Calculations with MACE-MPA-0 in MACE determine the share of Sc replaced by Al at which the formation energy of YSc5N6 (C2/m) comes to −1.185 eV/atom, within 0.030 eV/atom. Settings other than 0, 20, 60, 80 and 100 % are not available.

At 80 %, the first result is −1.257 eV/atom. The value is too low. With only one run, the direction is unknown, so 20 % is tried next and gives −1.703 eV/atom. The change went the wrong way. At 100 %, on the other side, the result is −1.187 eV/atom. The target −1.185 eV/atom is met within the tolerance, which ends the search after three runs.